A crystal with a chosen volume per atom, picked from crystals of space group C222

This entry searches 12 crystals of space group C222 for one with a volume per atom of 14.4 Å³, within 0.5 Å³. Candidates are calculated one by one with PBE in VASP 6.6.1. Candidates and their known mean atomic mass:

| candidate | mean atomic mass (u) |
|---|---|
| Hf2CoRu3Si4 | 83.15 |
| Hf2CoIr3Si4 | 110.49 |
| TiTa2Si4Ge2 | 74.15 |
| WGe2O6 | 47.23 |
| AlGa2In2N5 | 46.61 |
| Cs2Mn3GeP4 | 62.72 |
| In3SbP2 | 88.03 |
| Si2CO6 | 18.24 |
| ZrTi3O8 | 30.23 |
| Si8GeSnC10 | 26.81 |
| In8CuAg3 | 108.81 |
| ZrHf2GeO8 | 54.07 |

The choice follows a trend seen in earlier results for crystals of space group C222. There, a higher mean atomic mass mostly means a larger volume per atom.

First candidate: Si8GeSnC10, with 11.2 Å³. That is too low. So the next candidate has a higher mean atomic mass: AlGa2In2N5, with 46.61 u. It gives 13.1 Å³. By a straight line through the two latest results, the target lies near a mean atomic mass of 60.16 u. Cs2Mn3GeP4 is closest among the rest, at 62.72 u, and gives 23.5 Å³. A linear estimate from the last two results gives a mean atomic mass of about 48.62 u. The nearest candidate left is WGe2O6 (47.23 u). Result: 20.6 Å³. No match found. Going by the results so far and the search rule, the wanted crystal should have a mean atomic mass from 46.61 u to 47.23 u. No untried candidate has a mean atomic mass in this range. The closest result was 13.1 Å³, for AlGa2In2N5.